This entry seeks the biaxial strain in the (0001) plane at which Be (hcp) has a volume per atom of 7.598 Å³. A deviation of 0.020 Å³ is accepted. The runs use AM05 in SIESTA. Each run must use one of the settings -1.6, -0.8, 0, +0.8 and +1.6 %.

Run one is at 0 %. It gives 7.785 Å³.
The value so far is too high. It is known that stretching a crystal usually gives it more volume. The next setting is chosen on the side this points to. That setting is -1.6 %. It gives 7.548 Å³.
Between -1.6 % and 0 % the value passes the target. The setting -0.8 % is tried next. It yields 7.667 Å³.
The settings -1.6 % and -0.8 % are neighbours among those available. The target of 7.598 Å³ lies between their results. Neither result is within the tolerance. The closer of the two is -1.6 %, with 7.548 Å³. A straight line between the two results reaches the target at about -1.26 %.